Which of 14 crystals of space group C2/m has a formation energy of -0.244 eV/atom within 0.050 eV/atom? To answer this, candidates were calculated one after another using RPBE as implemented in SIESTA. The following table lists, for each candidate, the volume per atom established in earlier calculations.

```
candidate   volume per atom (Å³)
Pb2BiPS6                  24.652
Mg3ZnO4                   10.174
Pb2BiAsS6                 26.333
BaPd2As2                  22.828
TaMo7                     16.331
BaCu2As2                  22.127
BaNi2As2                  21.238
Ti7C2N5                    9.968
Pd3Bi2Se2                 23.495
Ti2SiGe                   15.956
Pd3BiSbSe2                22.760
Pb2BiSbS6                 27.756
TaPb2BiS6                 26.286
LiCo2CuO4                 10.251
```

Earlier results for crystals of space group C2/m show that those with a larger volume per atom mostly have a higher formation energy, and this trend was used to guide the choice of candidates. The first candidate is BaPd2As2, for which the formation energy comes out at -0.765 eV/atom. Being below the target, this result points to a larger volume per atom. Pb2BiSbS6, with 27.756 Å³, was therefore calculated next and gives -0.265 eV/atom. This crystal is therefore the one sought, and the search ends here.